Question: which thickness of a film with (110) faces gives CdO (zinc blende) a minimum direct gap of 0.8 eV, within 0.1 eV? It is answered by runs with PBE+D3 in GPAW. The crystal structures were relaxed beforehand with another method, PBEsol. The setting must be one of 5.4, 7.2, 9 and 10.8 Å, as no other runs are possible.

The first run, at 7.2 Å, gives 0.6 eV. Since the value is too low and a single run gives no direction, a second run follows at 9 Å, with 0.5 eV. Turning around after the wrong step, the run at 5.4 Å gives 0.8 eV. The search therefore ends here, after three runs, with a result close enough to 0.8 eV.